Among 12 copper vacancies, I looked for one with a defect formation energy of 0.69 eV, within 0.04 eV. I calculated the defect formation energy with PET-OMAD-S in UPET, one candidate at a time. For reference, this table shows the maximum shift of a host atom of each candidate from earlier calculations.

| candidate | crystal structure | defect | max. shift of a host atom (Å) |
|---|---|---|---|
| CuRh2S4 | spinel | Cu vacancy, cell of 27 atoms | 0.02 |
| Al3Cu | P4/mmm | Cu vacancy, cell of 31 atoms | 0.10 |
| ZnCu7 | P2/m | Cu vacancy (site 4 of 5), cell of 31 atoms | 0.05 |
| CuGeAs | half-Heusler | Cu vacancy, cell of 23 atoms | 0.24 |
| KCu4Se3 | P4/mmm | Cu vacancy, cell of 31 atoms | 0.24 |
| CaCu5 | P6/mmm | Cu vacancy (8-fold site), cell of 35 atoms | 0.05 |
| Cu | fcc | Cu vacancy, cell of 26 atoms | 0.02 |
| GaCu6Sn | P-6m2 | Cu vacancy (site 2 of 2), cell of 23 atoms | 0.13 |
| AlCu6Sn | Pmm2 | Cu vacancy (site 1 of 4), cell of 31 atoms | 0.13 |
| Al4CuRu | I422 | Cu vacancy, cell of 23 atoms | 0.05 |
| CdCu2SiSe4 | I-4 | Cu vacancy (site 2 of 2), cell of 31 atoms | 0.15 |
| GaCuS2 | Pmn2_1 | Cu vacancy, cell of 31 atoms | 0.12 |

I chose candidates using a trend from earlier results for copper vacancies. Within this group, a larger maximum shift of a host atom is mostly accompanied by a lower defect formation energy. I calculated the Cu vacancy in GaCu6Sn first. The result was 0.49 eV. The result was below the target, so the next run was the Cu vacancy in Al3Cu, with its smaller maximum shift of a host atom of 0.10 Å. It gave 0.70 eV. That matches the target of 0.69 eV within the tolerance, which makes this crystal the one sought. The search took two runs.